This section follows a search for the pressure that gives BaLiF3 (cubic perovskite) a band gap of 9.696 eV, within 0.007 eV, the band gap being calculated with PBE0@PBE in GPAW 26.7.0. It should be said that the structures were not relaxed in these calculations but had been relaxed beforehand with PBEsol. At our disposal are runs at the settings 0, 2, 4, 6 and 8 GPa and at no others, and it is within this set that the answer has to be found.

The search opens with a run at 0 GPa, which gives 9.684 eV.

Since the first run used a boundary setting and fell short of the target, there was no choice about the direction in which to proceed. The following run, with 4 GPa, gave 9.745 eV.

The target thus lies between the results at 0 GPa and 4 GPa, so the next run is made at 2 GPa, between the two. It gives 9.717 eV.

The search therefore stops here. The target value 9.696 eV lies between the results for the adjacent settings 0 GPa and 2 GPa, but both miss it by more than the tolerance allows. The better of the two is 0 GPa, with 9.684 eV, while a straight line through both results meets the target at approximately 0.7 GPa.

Taken together, the runs form the sequence set out in the following table.

\begin{tabular}{lr}
\hline
pressure (GPa) & band gap (eV) \\
\hline
0 & 9.684 \\
4 & 9.745 \\
2 & 9.717 \\
\hline
\end{tabular}